Among 9 crystals of space group P3m1, one is sought whose isotopically pure lattice thermal conductivity at 300 K equals 56.33 W/(m K) within 3.00 W/(m K). The candidates are calculated one after the other with PET-MAD-S 1.6 in UPET.

The Debye temperature of each candidate is known from earlier calculations and is listed below.

<table>
<tr><th>candidate</th><th>elastic Debye temperature (K)</th></tr>
<tr><td>AlIn5As2P4</td><td>280.36</td></tr>
<tr><td>GaIn5Sb6</td><td>198.14</td></tr>
<tr><td>ScAlP2</td><td>315.34</td></tr>
<tr><td>ScGa5N6</td><td>560.81</td></tr>
<tr><td>YScInN3</td><td>579.93</td></tr>
<tr><td>MgZn3Te2Se2</td><td>234.31</td></tr>
<tr><td>ScAl5N6</td><td>774.98</td></tr>
<tr><td>Ga3SbAsP</td><td>315.95</td></tr>
<tr><td>BeHgS2</td><td>277.96</td></tr>
</table>

Earlier results for crystals of space group P3m1 show that those with a higher Debye temperature mostly have a higher isotopically pure lattice thermal conductivity at 300 K. This guides the choice of candidates.

For MgZn3Te2Se2, the first candidate, the calculation gives 9.32 W/(m K). To raise the result, the search moves to a higher Debye temperature: ScGa5N6, with 560.81 K, gives 95.29 W/(m K). To lower the result, the search moves to a lower Debye temperature: Ga3SbAsP, with 315.95 K, gives 21.61 W/(m K). The search therefore ends without a match. On the evidence of the results so far and the rule that guided the search, the wanted crystal should have a Debye temperature between 315.95 K and 560.81 K, yet none of the untried candidates falls within that interval. The closest value obtained was that of Ga3SbAsP, at 21.61 W/(m K).